Using PET-OMat-S+D3(BJ) in UPET 0.3.1, we searched for the strain along [001] under uniaxial stress at which the transverse strain of Ta3NbSe16I2 (F222) equalled −0.171 % within 0.020 %. Calculations were limited to the settings -2, -1, +1 and +2 %.

At +1 %, the first calculation gave −0.088 %.

At this stage the value was too high. It is known that a crystal that is stretched in one direction usually shrinks across it. The search therefore continued with +2 %, and the result was −0.172 %. This was within the tolerance of the target, and the search ended after two runs.